For AlN (wurtzite), the biaxial strain in the (0001) plane yielding a minimum direct gap of 3.463 eV to within 0.040 eV is sought. PBEsol calculations with Quantum ESPRESSO are used for this purpose. Runs could be performed at 0, +1.5, +3 and +4.5 % only.

A value of 4.076 eV results from the initial calculation at 0 %.

The value from the first run at an extreme setting was found to be too high, which left settings on one side only. +1.5 % was taken next and gave 3.773 eV.

A linear estimate from the last two runs places the target near +3.0 %, so the closest available setting, +3 %, is used next and yields 3.479 eV.

The tolerance is therefore satisfied, and the search was completed after three runs.

All runs described above are listed in the table below in the order in which they were performed.

| strain (%) | minimum direct gap (eV) |
|---|---|
| 0 | 4.076 |
| 1.5 | 3.773 |
| 3 | 3.479 |